Finding the biaxial strain in the (100) plane at which NaBF4 (Cmcm) reaches a target volume per atom

In this protocol the biaxial strain in the (100) plane is varied until the volume per atom of NaBF4 (Cmcm), calculated with PBEsol in Quantum ESPRESSO, matches 12.15 Å³ within 0.01 Å³. Runs are available at -0.5, 0, +0.5 and +1 % and at no other setting.

At 0 %, the starting point of the search, the result is 12.04 Å³. As the current result is too low and stretching a crystal usually gives it more volume, the search continues on the side this indicates, with +1 %. That run gives 12.24 Å³. A linear estimate based on the two latest runs puts the target near +0.55 %. Running at +0.5 %, the nearest available setting, we obtain 12.14 Å³. The search thus ends at +0.5 %, where the value of 12.14 Å³ agrees with the target within the tolerance. It took three runs.